The task is to find the pressure at which TaVO5 (P2_1/m) has a lattice parameter c of 12.0334 Å, to within 0.0200 Å. The calculations use PBEsol in VASP. Only the settings 0, 5, 10 and 20 GPa are available for runs.

A first run at 0 GPa returns 12.3942 Å.

The value so far is too high. Since pressure usually shortens the lattice parameters, the next run uses 10 GPa. It gives 12.2047 Å.

The last two runs define a line that meets the target near 19.0 GPa. Running at 20 GPa, the nearest setting, gives 12.0324 Å.

This meets the target of 12.0334 Å within the tolerance, and the search stops.